The task is to pick out, among 12 crystals that contain iron, one with a density of states near the Fermi level of 0.77 states/eV per atom, within 0.03 states/eV per atom. Each candidate is calculated in turn with PBEsol in VASP. Earlier calculations already provide the mean nearest-neighbour distance of each candidate, listed in the table below.

| candidate | structure | mean nearest-neighbour distance (Å) |
|---|---|---|
| Ti3Fe5 | Im-3m | 2.49 |
| CdFeIrPb | P4mm | 2.79 |
| Cd2FeAgO4 | P2/m | 2.11 |
| Fe2Ni5Pt | Cmmm | 2.47 |
| FePd2Rh | Heusler | 2.63 |
| ScFe2BiO6 | C2/m | 1.97 |
| TiGaFe2 | Heusler | 2.49 |
| FeSi | zinc blende | 2.21 |
| MnFeCoGe | F-43m | 2.44 |
| AlFe2Ir | P4/mmm | 2.55 |
| AlFe2Si | Heusler | 2.40 |
| LaFeO3 | R-3c | 2.04 |

In earlier calculations on crystals that contain iron, a larger mean nearest-neighbour distance has mostly been accompanied by a higher density of states near the Fermi level, which gives the search a sensible direction.

The first candidate is Cd2FeAgO4, and its density of states near the Fermi level comes out at 0.31 states/eV per atom. The value lies below the target. A larger mean nearest-neighbour distance is needed, and MnFeCoGe, with 2.44 Å, gives 0.61 states/eV per atom. On a linear estimate from the last two results, the target lies at a mean nearest-neighbour distance near 2.62 Å. FePd2Rh, with 2.63 Å, is the closest of the remaining crystals and gives 1.38 states/eV per atom. Joining the last two results with a straight line points to a mean nearest-neighbour distance of about 2.48 Å. Among those still untried, Fe2Ni5Pt (2.47 Å) is nearest, and its result is 0.79 states/eV per atom. That is within the tolerance, so this crystal is the one the search was looking for, found after four runs.